Determination of the pressure that yields a prescribed volume per atom in Ti2AlO4 (spinel)

At which pressure does the volume per atom of Ti2AlO4 (spinel) come to 9.608 Å³, within 0.020 Å³? This is determined below with PBEsol in VASP. The settings considered here are restricted to 0, 3, 6, 9 and 12 GPa.

Starting at 0 GPa, the calculation gives 10.098 Å³.
It is known that pressure lowers the volume per atom. With the current value too high, the calculation was therefore repeated at 3 GPa, which yielded 9.967 Å³.
From a straight line through the two most recent results, the target is expected at about 11.2 GPa. The run is made at 12 GPa, the nearest available setting, and gives 9.621 Å³.
The result is therefore sufficiently close to the target of 9.608 Å³, and no further runs were needed.